**Memo: strain along [0001] under uniaxial stress needed to reach a target transverse strain for CaTiMoO6 (P312)**

Target: a transverse strain of -0.32 % for CaTiMoO6 (P312), within 0.03 %. The setting varied is strain along [0001] under uniaxial stress, and the transverse strain is calculated with PBEsol using GPAW 26.7.0. Runs are available only at -2, -1, +1 and +2 %.

Run 1 was made at +1 % and gave -0.16 %.

The value so far is too high. Since a crystal that is stretched in one direction usually shrinks across it, the next run moves to +2 %, which gives -0.32 %.

Since this is within tolerance, the search ends after two runs.